At what volume per atom does Ca (Pm-3m) have a pressure of 0.7 GPa, to within 0.1 GPa? I find out with calculations in VASP 6.6.1, using revPBE. The available settings are limited to 40.749, 42.601, 48.157, 50.01 and 51.862 Å³. No other settings can be run.

The run at 50.01 Å³ comes first and gives −0.7 GPa.
So far the result is too low. It is known that a smaller volume means a higher pressure. This points me to 48.157 Å³, and that run gives −0.4 GPa.
The linear estimate through the last two points is 41.4 Å³. Taking the nearest available setting, 40.749 Å³, I obtain 1.4 GPa.
From the last two runs, a straight line points to about 43.6 Å³. At 42.601 Å³, the nearest available setting, the result is 0.8 GPa.
This is within the tolerance, so I stop here.